This search looks for the strain along [001] under uniaxial stress that brings the minimum direct gap of PbTiO3 (P4mm) to 2.087 eV within 0.010 eV. All runs use PBEsol in Quantum ESPRESSO. The available settings were limited to -1.5, -0.75, 0, +0.75 and +1.5 %.

A first run is made at 0 % and gives 2.216 eV.
A second run at -1.5 % is needed, because the value is too high and one point alone does not show the direction. It gives 2.081 eV.
Here the target of 2.087 eV is met within the tolerance, after two runs in total.